Which of 11 crystals that contain zinc has a maximum zone-centre phonon frequency without LO shift of 332 cm⁻¹, within 8 cm⁻¹? This is answered by calculating the maximum zone-centre phonon frequency without LO shift of one candidate at a time, with PET-OMAD-S in UPET 0.3.1.

For each candidate, the mean nearest-neighbour distance is already known from previous calculations. These values are listed below.

\begin{tabular}{lr}
\hline
candidate & mean nearest-neighbour distance (Å) \\
\hline
CaZnW2O8 (P2) & 1.89 \\
Zn4TeSe2S (Cm) & 2.40 \\
CaZn2SbN (Pmmm) & 2.32 \\
Mg3ZnHg2Se6 (P3m1) & 2.56 \\
Zn2GaAgS4 (Pmn2\_1) & 2.31 \\
Zn2Cd3Se3S2 (Cm) & 2.42 \\
ZnCd2HgTe4 (P-4m2) & 2.75 \\
ZrZnCu2 (Heusler) & 2.65 \\
Zn7Se6S (Imm2) & 2.41 \\
ZnPbTe2 (P-4m2) & 2.77 \\
ZnPt2Sn (F-43m) & 2.76 \\
\hline
\end{tabular}

Among crystals that contain zinc, earlier results suggest that the maximum zone-centre phonon frequency without LO shift mostly falls as the mean nearest-neighbour distance rises. The search uses this to choose the next candidate. For the first candidate, ZnPbTe2, the calculation gives 158 cm⁻¹. That is below the target. The next candidate therefore has a smaller mean nearest-neighbour distance: Mg3ZnHg2Se6, at 2.56 Å, which gives 302 cm⁻¹. Drawing a straight line through the last two points gives a mean nearest-neighbour distance of roughly 2.52 Å for the target, and the nearest remaining candidate, Zn2Cd3Se3S2 (2.42 Å), yields 310 cm⁻¹. To bring the result up, the search picks a crystal with a smaller mean nearest-neighbour distance: Zn4TeSe2S (2.40 Å). It gives 299 cm⁻¹. Zn4TeSe2S did not follow the rule of thumb: its result lies further from the target. The mean nearest-neighbour distance is therefore not all that matters. The search goes on. To bring the result up, the search picks a crystal with a smaller mean nearest-neighbour distance: CaZn2SbN (2.32 Å). It gives 335 cm⁻¹. This crystal fits the search, and no further candidates are needed.